Adjusting the strain along [0001] under uniaxial stress to bring Ti2CoNiO6 (R3) to a target density

The task is to find the strain along [0001] under uniaxial stress for which the density of Ti2CoNiO6 (R3) equals 4.992 g/cm³, allowing 0.005 g/cm³. Runs are done with r2SCAN in the unnamed plane-wave code. Only 0, +1.2, +2.4 and +3.6 % can be run, and nothing else is available.

Starting at +2.4 % gives 5.020 g/cm³.

The result is too high, and stretching a crystal usually lowers its density. Moved to +3.6 % accordingly, which gives 4.989 g/cm³.

That meets the target of 4.992 g/cm³ within tolerance. No further runs needed.

An interpolation between the runs puts the exact value of 4.992 g/cm³ at about +3.48 %.